## Finding the share of Si replaced by Ge that gives LiGaSi (half-Heusler) a chosen density

For LiGaSi (half-Heusler), which share of Si replaced by Ge gives a density of 4.1 g/cm³, to within 0.1 g/cm³? Calculations with PBEsol, run in GPAW 26.7.0, will tell us. The runs are restricted to 0, 25, 50, 75 and 100 %, and no other settings can be used.

Starting at 0 %, we obtain 3.5 g/cm³.

At the extreme setting the value is too low. With no setting further out to try, the search has to continue on the opposite side, and 50 % is the next candidate. Its result is 4.1 g/cm³. This result is close enough to the target, so no further runs are needed.